Task: find which of 13 crystals of space group C2/m had a volume per atom of 11.409 Å³, within 0.100 Å³. The volume per atom was calculated with rigid-ion Morse in LAMMPS 22 Jul 2025, one candidate at a time.

Candidates, with their mean atomic mass already known:

```
candidate  mean atomic mass (u)
TiSi3O8                      22
Li2TiO3                      18
MgNiO2                       29
Ca3MnO4                      30
ZrSi2GeO8                    29
Mg5Zn2O7                     26
TiZnO3                       32
Li2TiCoO4                    23
MgTiO3                       24
Mg4ZrTiO8                    26
Mg5ZnO6                      24
SiGe3O8                      31
TiZn2SnO6                    39
```

Previous results for crystals of space group C2/m had shown that the volume per atom was mostly larger where the mean atomic mass was higher. This was used to pick candidates. The search began with Mg5ZnO6. Result: 9.448 Å³. The last result was below the target. Next was TiZnO3, chosen for its higher mean atomic mass of 32 u, and it gave 11.426 Å³. Its result lay within the tolerance, so this was the crystal looked for. The search ended after two runs.